Using MACE-MPA-0 in MACE, I looked for the strain along the line at right angles to a shortest lattice vector under uniaxial stress that brings the mean nearest-neighbour distance of W3MoS8 (single layer) to 2.4147 Å, to within 0.0010 Å. Keep in mind that we can run it at -2, -1, 0, +1 and +2 %, and at no other setting.

The first run was at 0 %, with a result of 2.4168 Å.

Up to now the value is too high. It is known that stretching a crystal usually moves its atoms apart. Following that, the search moves on to -2 %, where the result is 2.4056 Å.

The target is between what -2 % and 0 % gave, so I chose -1 % in between. That gave 2.4114 Å.

-1 % and 0 % are neighbouring settings, and the target of 2.4147 Å lies between their results, but neither comes within the tolerance. The closer of the two is 0 %, at 2.4168 Å. A straight line between the two results would reach 2.4147 Å at about -0.4 %.